**A target minimum direct gap among crystals of space group Pmc2_1**

A minimum direct gap of 4.1 eV, within 0.1 eV, is the target for a search among 8 crystals of space group Pmc2_1. Each candidate is calculated in turn with r2SCAN+rVV10 in VASP. Before these calculations, the structures were relaxed with PBE+D3(BJ). For every candidate, the mean atomic mass is available in advance, as listed here.

```
candidate,mean atomic mass (u)
Sn2SeS3,69
Mo2SeS3,61
W2TeS3,99
SO2,21
BiSbSe2I2,124
TeO2,53
BiSbTe3,143
SeO2,37
```

A trend is known from earlier results for crystals of space group Pmc2_1: a higher mean atomic mass mostly goes with a smaller minimum direct gap. It is applied here to guide the choice.

A value of 0.6 eV is calculated for the first candidate, BiSbTe3. As the last value lies below the target, TeO2, with a lower mean atomic mass of 53 u, follows. It yields 3.5 eV. A straight line through the last two results puts the target at a mean atomic mass of about 34 u. Of the remaining candidates, SeO2 comes nearest (37 u) and gives 4.1 eV. The crystal sought is thereby found, and no further candidates are examined.